Choosing the biaxial strain in the (001) plane at which ZrCo2Si2 (I4/mmm) attains a required in-plane stress

This section looks for the biaxial strain in the (001) plane at which the in-plane stress of ZrCo2Si2 (I4/mmm) comes to 3.3 GPa (to within 0.5 GPa). The calculations use SevenNet-l3i5 in SevenNet. Only the settings -2, -1, +1 and +2 % are available for calculation.

At -2 %, the starting point, the result is -5.1 GPa. So far the result is too low. Given that more stretching needs more tensile stress, the setting on the side indicated is -1 %, and it yields -2.5 GPa. From the last two runs, a linear estimate places the target near +1.2 %. The run at +1 %, the nearest available, yields 2.3 GPa. Moving in the same direction, since the last step did not go far enough, we try +2 % and obtain 4.6 GPa. The target of 3.3 GPa lies between the results for +1 % and +2 %, which are neighbouring settings, yet neither result falls within the tolerance. The closer of the two is +1 %, with 2.3 GPa. A straight line between the two results reaches the target at about +1.4 %.